Using PBEsol in VASP 6.6.1, we looked for the pressure at which the volume per atom of InCuSnO4 (Pmc2_1) equals 11.345 Å³ to within 0.040 Å³. Because runs can only be done at 0, 2.5, 5, 7.5 and 10 GPa, the question has to be settled at one of these settings.

The first run, at 0 GPa, gives 11.890 Å³. Our current value is too high. Physics points the way here: pressure lowers the volume per atom. Following that, we moved to 2.5 GPa and obtained 11.665 Å³. A linear estimate based on the last two runs suggests about 6.1 GPa, so the next run is at 5 GPa, which comes out at 11.462 Å³. A straight line through the last two runs reaches the target at about 6.4 GPa. The nearest available setting is 7.5 GPa, and it gives 11.276 Å³. We have to stop here without a match. The settings 5 GPa and 7.5 GPa sit next to each other, and their results bracket the target of 11.345 Å³, but both miss it by more than the tolerance allows. The better one is 7.5 GPa, at 11.276 Å³, and a straight line between them crosses the target near 6.6 GPa.